**Surface energy among films with (001) faces that contain oxygen**

Which of 16 films with (001) faces that contain oxygen has a surface energy of 1.48 J/m², within 0.06 J/m²? Candidates are calculated one after another with SevenNet-l3i5 in SevenNet 0.13.0.

Known values of the mean nearest-neighbour distance from earlier calculations are collected for all candidates here.

\begin{tabular}{lrrr}
\hline
candidate & crystal structure & film & mean nearest-neighbour distance (Å) \\
\hline
SiO2(001) & P4\_12\_12 & 10.6 Å & 1.6011 \\
CaMoO4(001) & I4\_1/a & 5.7 Å & 1.8878 \\
SrSnO3(001) & Pnma & 11.6 Å & 2.1476 \\
Sr2CrO4(001) & I4/mmm & 6.3 Å & 2.1348 \\
BaO(001) & rock salt & 13.7 Å & 2.6914 \\
ZrO2(001) & P4\_2/mnm & 9.7 Å & 2.0013 \\
Ga2Ge2O7(001) & C2/c & 13.9 Å & 1.7751 \\
SiGeO4(001) & P2\_1/c & 9.4 Å & 1.7363 \\
Ba2PbO4(001) & I4/mmm & 19.9 Å & 2.3318 \\
HfCdO3(001) & C2/m & 7.1 Å & 2.0507 \\
NaBiO2(001) & C2/c & 4.8 Å & 2.1580 \\
MgTi2O5(001) & Cmcm & 5.0 Å & 1.8255 \\
HfO2(001) & rutile & 4.8 Å & 1.9941 \\
SrMgO2(001) & Pnma & 10.8 Å & 2.1218 \\
TaGaO4(001) & P2/c & 9.9 Å & 1.9129 \\
Al2O3(001) & C2/m & 11.0 Å & 1.7789 \\
\hline
\end{tabular}

For films with (001) faces that contain oxygen, earlier results show that the surface energy is mostly lower where the mean nearest-neighbour distance is larger. This rule guides which candidate comes next.

1. A first calculation, for BaO(001), yields 0.32 J/m².
2. With the result too low, NaBiO2(001) is chosen for its smaller mean nearest-neighbour distance of 2.1580 Å. It returns 0.24 J/m².
3. NaBiO2(001) does not follow the rule of thumb: its result lies further from the target. The mean nearest-neighbour distance is only part of the picture. Since the result falls short of the target, SiO2(001) follows, its mean nearest-neighbour distance being smaller at 1.6011 Å. The result is 1.90 J/m².
4. A straight line through the last two results puts the target at a mean nearest-neighbour distance of about 1.7420 Å. Of the remaining candidates, SiGeO4(001) comes nearest (1.7363 Å) and gives 1.46 J/m².

Here the crystal that was looked for is found, and no further candidates are needed.